HfO2 (Pca2_1): finding the biaxial strain in the (001) plane that gives a target volume per atom

Using PBE in VASP, we searched for the biaxial strain in the (001) plane at which HfO2 (Pca2_1) has a volume per atom of 11.52 Å³, within 0.02 Å³. Only -1.5, -0.75, 0, +0.75 and +1.5 % are available as settings for the runs.

The run at +0.75 % gives 11.38 Å³. It is known that stretching a crystal usually gives it more volume. The result so far was too low, so the next setting was +1.5 %. This gave 11.51 Å³. This is within the tolerance, and the search ends.